We look for a crystal with a mean nearest-neighbour distance of 2.1028 Å, allowing 0.0200 Å. There are 11 candidates, all crystals that contain boron. The calculations use revTPSS in VASP 6.6.1, one candidate at a time.

The candidates and their known mean atomic mass are listed here.

```
candidate  structure  mean atomic mass (u)
FeB4            Pnnm                    20
LaB6           Pm-3m                    29
ScBO3           R-3c                    21
MnFe7B4         Cmm2                    41
MoB         I4_1/amd                    53
CrB         I4_1/amd                    31
WB          I4_1/amd                    97
MoB             Cmcm                    53
AlIn2BO6         R32                    36
BAs        NiAs type                    43
Al2Ga3BN6         Cm                    30
```

For crystals that contain boron, those with a higher mean atomic mass mostly have a larger mean nearest-neighbour distance. This guides the choice. AlIn2BO6 is calculated first. Its mean nearest-neighbour distance is 1.6706 Å. The result is below the target. We pick a crystal with a higher mean atomic mass. This is WB, at 97 u. It gives 2.0955 Å. The search ends with WB. Its value of 2.0955 Å meets the target.